Finding the biaxial strain in the (10-10) plane at which WMo (R3) attains a chosen density

I sought the biaxial strain in the (10-10) plane at which the density of WMo (R3) reaches 14.22 g/cm³ within 0.03 g/cm³, using EAM calculations in LAMMPS. Calculations can be carried out only at the following settings: -3.6, -2.4, -1.2 and 0 %.

I started the search at 0 %, which gave 14.04 g/cm³.

The value obtained so far was too low. Since stretching a crystal usually lowers its density, I chose −2.4 % as the next setting, which gave 14.40 g/cm³.

A linear estimate from the last two runs places the target near −1.2 %. I therefore ran at −1.2 %, the closest setting available, and obtained 14.21 g/cm³.

The result agrees with the target within the tolerance, and the search was complete after three runs.